At which biaxial strain in the (100) plane does the density of GaInBr2Cl2 (C2/m) come to 4.34 g/cm³, within 0.01 g/cm³? We answer this with rev-vdW-DF2 calculations in Quantum ESPRESSO 7.5. Calculations are available only at -2, -1, 0, +1 and +2 %.

At 0 %, the first calculation yields 4.24 g/cm³. It is known that stretching a crystal usually lowers its density. As the result was too low, the search moved to -1 % and obtained 4.29 g/cm³. A straight line through the last two runs reaches the target at about -2.0 %. The nearest available setting, -2 %, gives 4.34 g/cm³. This result lies within the tolerance, which ends the search after three runs.

The table below lists every run described above, in chronological order.

| strain (%) | density (g/cm³) |
|---|---|
| 0 | 4.24 |
| -1 | 4.29 |
| -2 | 4.34 |